The aim is to find, among 8 crystals of space group Amm2 that contain oxygen, a crystal whose band gap comes to 1.960 eV within 0.090 eV. The band gap of one candidate at a time is calculated with PW91 in FLEUR. The calculations start from crystal structures that had previously been relaxed with PBEsol. The known mean atomic masses of the candidates are given in the table that follows.

```
candidate  mean atomic mass (u)
BaTiO3                    46.64
Hf2NbSnO8                 58.05
ZrHf2NbO8                 55.76
RbNbO3                    45.27
NaNbO3                    32.78
Hf2NbGeO8                 54.21
Hf2NbMoO8                 56.15
KNbO3                     36.00
```

In earlier results for crystals of space group Amm2 that contain oxygen, a smaller band gap mostly appears together with a higher mean atomic mass, and the search used this relation to decide which candidates to calculate.

1. A first calculation, for ZrHf2NbO8, returns 0.000 eV.
2. The result is too low. A crystal with a lower mean atomic mass is chosen next, namely KNbO3, with 36.00 u, and the calculation gives 1.987 eV.

This crystal is the one that was looked for, and the search stopped here.